The biaxial strain in the (010) plane at which the effective hole mass of TaVO5 (P2_1/m) reaches 2.569 mₑ, within 0.020 mₑ, is determined from PBEsol calculations performed with VASP. The search was confined to the discrete settings -3, -1.5, 0, +1.5 and +3 %.

At 0 %, a value of 2.521 mₑ is obtained. This falls short of the target, and with only one run available the direction of change is unknown. A run at -3 % gives 2.087 mₑ. The last step went in the wrong direction, so +1.5 %, on the other side, is tried next, giving 2.571 mₑ. This result is within the tolerance, so the search was concluded.